This section concerns the strain along the line at right angles to a shortest lattice vector under uniaxial stress needed for the electron affinity of WMoS4 (single layer) to reach 4.152 eV, within a tolerance of 0.009 eV. I ran revPBE+SOC calculations in GPAW 26.7.0 at successive settings. For the geometries, I used structures relaxed beforehand with a different method, PBE. Calculations can be carried out only at the following settings: -1.5, -0.75, 0, +0.75 and +1.5 %.

I started the search at -0.75 %, which gave 4.053 eV. With the result below the target and no direction yet known, I tried +0.75 % next, which gave 4.135 eV.

The last step moved in the right direction but not far enough, so I went on to +1.5 %, which gave 4.181 eV. Neither +0.75 % nor +1.5 % brought the result within the tolerance, although these adjacent settings bracket the target of 4.152 eV. The best of the two is +0.75 %, at 4.135 eV. By linear interpolation, the target would be met at approximately +1.03 %.